Among 11 crystals of three elements, I looked for one with a maximum zone-centre phonon frequency without LO shift of 259.84 cm⁻¹ (within 9.00 cm⁻¹), calculating candidates one by one with optB88-vdW in CP2K.

Earlier calculations provide the volume per atom for every candidate, as shown in the following table.

| candidate | structure | volume per atom (Å³) |
|---|---|---|
| Y2Ge2Te5 | P-3m1 | 32.154 |
| AuBiCl4 | C2/m | 28.926 |
| GeSnO2 | P4mm | 17.387 |
| LiCoO2 | R-3m | 8.159 |
| HgCdSe2 | P3m1 | 30.628 |
| ReSeS | R3m | 19.316 |
| YPtSb | half-Heusler | 24.465 |
| Ti3Te5Se | R3 | 27.594 |
| W3Te5Se | Cm | 26.439 |
| LiInSe2 | P-4m2 | 26.654 |
| La3InN | Pm-3m | 27.601 |

The choice of the next candidate is guided by earlier results for crystals of three elements, in which a larger volume per atom mostly coincided with a lower maximum zone-centre phonon frequency without LO shift.

The calculation for Y2Ge2Te5, the first candidate, gives 187.15 cm⁻¹. The value is too low. Moving to a smaller volume per atom, the next candidate was La3InN, with 27.601 Å³, and it gave 266.13 cm⁻¹. The result agrees with 259.84 cm⁻¹, which identifies this crystal as the one sought.